Which of 13 crystals of space group P-3m1 has a density of 3.59 g/cm³, within 0.40 g/cm³? The density is calculated for one candidate at a time with PBE in CP2K. The following table gives the mean atomic mass of every candidate, which is known in advance.

| candidate | mean atomic mass (u) |
|---|---|
| ScAlBN3 | 21 |
| HfMoN2 | 76 |
| ScInBN3 | 35 |
| Zr2MoN3 | 53 |
| Zr2HfCN2 | 67 |
| NiPtTe2 | 127 |
| HfTa2C3 | 96 |
| HfTi2CN2 | 52 |
| Ru2W | 129 |
| Rb2ZrF6 | 42 |
| ScGaBN3 | 28 |
| NiPd5Te6 | 113 |
| CoRu2Si6 | 48 |

For crystals of space group P-3m1, earlier results indicate that the density is mostly higher where the mean atomic mass is higher. The search uses this to decide which candidate to try. For the first candidate, Zr2MoN3, the calculation gives 7.77 g/cm³. The result is above the target. The search therefore moves to a crystal with a lower mean atomic mass, ScGaBN3 (28 u), which gives 4.17 g/cm³. By a straight line through the two latest results, the target lies near a mean atomic mass of 24 u. So next is ScAlBN3, at 21 u: 3.31 g/cm³. That meets the target of 3.59 g/cm³ within the tolerance, and the search stops after three runs.